**Finding the pressure at which NaTaN2 (R-3m) reaches a given band gap**

The task is to find the pressure at which NaTaN2 (R-3m) has a band gap of 2.242 eV, within 0.005 eV, using HSE06@PBE in GPAW. Structural relaxation preceded these calculations and used r2SCAN. Calculations are available only at the following settings: 0, 2.5, 5, 7.5 and 10 GPa.

A first run is made at 0 GPa. It gives 2.338 eV. Because the first setting lay at the limit of the range and the value came out too high, only one side is left to search. The run at 2.5 GPa gives 2.315 eV.

A straight line through the two latest runs gives about 10.4 GPa. Rounded to the nearest setting, 10 GPa, the run yields 2.243 eV. With this value inside the tolerance, the search is complete after three runs.